The target is a volume per atom of 33.93 Å³ for La2ZnP2Te (P-6m2), with a tolerance of 0.04 Å³. The biaxial strain in the (0001) plane is varied, and each setting is calculated with PBE in VASP 6.6.1. Only the values -0.75, 0, +0.75 and +1.5 % can be sampled in the calculations.

A first run at 0 % yields 33.65 Å³. The value is too low at this point. We moved to +0.75 %, since stretching a crystal usually gives it more volume. The new value is 33.94 Å³. This is within the tolerance of the target. The search ends here. By interpolation, the value would be exactly 33.93 Å³ at about +0.724 %.